We want the biaxial strain in the (0001) plane at which Pt2SnSb2Te6 (R3m) has a density of 8.28 g/cm³, give or take 0.01 g/cm³. To find it we run rev-vdW-DF2 calculations with VASP. What we have to work with is a fixed set of settings, namely -3, -2, -1 and 0 %.

First we try -1 %. That gives 8.33 g/cm³. What we have so far is too high. Physics helps here: stretching a crystal usually lowers its density. Following that, the next setting is 0 %, and it gives 8.29 g/cm³. That is close enough, and with two runs made the search is finished.